## Following the volume per atom of Ge4TeSe3 (R3m) as the pressure changes, up to the target value

The question here is at which pressure the volume per atom of Ge4TeSe3 (R3m) reaches 21.49 Å³, within 0.10 Å³, and we answer it with MS2 calculations in GPAW. Keep in mind, though, that runs are possible at 0, 2, 4 and 8 GPa and nowhere in between.

We start at 0 GPa, which gives 23.20 Å³. The value so far is too high, and since pressure lowers the volume per atom, the next setting to try is 4 GPa, which gives 21.52 Å³. So we have hit the target of 21.49 Å³ within the tolerance, and it took two runs in total.